### Search over pressure for the target volume per atom of CoNiPt2Si2 (R3m)

For CoNiPt2Si2 (R3m), we vary the pressure and calculate the volume per atom with rev-vdW-DF2 in CP2K until it meets 13.55 Å³, within 0.06 Å³. Our setup supports runs at 0, 5, 10 and 20 GPa only.

At 0 GPa, the first calculation yields 13.85 Å³.

The value so far is too high. Since pressure lowers the volume per atom, the search moves to 5 GPa, which gives 13.51 Å³.

This lies within the tolerance of the target, so the search ends here.